At which pressure does the minimum direct gap of CO2 (Cmce) come to 9.630 eV, within 0.030 eV? This is answered with calculations in VASP, using mBJ. All structures had already been relaxed with HSE06+D3. This is a different method from the one used for the values. We can run calculations at the following settings only: 0, 2, 4 and 6 GPa.

A first calculation at 0 GPa yields 9.957 eV.

With the starting setting at the edge of what is available and its result above the target, the search can only proceed in one direction. It moves to 4 GPa, where the calculation returns 9.429 eV.

A straight line through the last two runs reaches the target at about 2.5 GPa. The nearest available setting is 2 GPa. It gives 9.614 eV.

That meets the target of 9.630 eV. No further runs are needed.